**Biaxial strain in the (001) plane and the maximum zone-centre phonon frequency without LO shift of ZnO2 (Pa-3)**

Calculations with AM05 in SIESTA show at which biaxial strain in the (001) plane the maximum zone-centre phonon frequency without LO shift of ZnO2 (Pa-3) comes to 865.1 cm⁻¹, within 0.8 cm⁻¹. Only the settings 0, +1, +2 and +3 % are available for runs.

At 0 %, the first run yields 870.2 cm⁻¹. The search started from an extreme setting. That run gave a value that was too high. All remaining settings therefore lie on one side. The next choice was +2 %, which gave 860.7 cm⁻¹. The last two runs suggest, on a straight line, about +1.1 %. So the next run is at +1 %, the nearest setting. It gives 865.5 cm⁻¹. With 865.5 cm⁻¹ at +1 %, the target is met. This took three runs.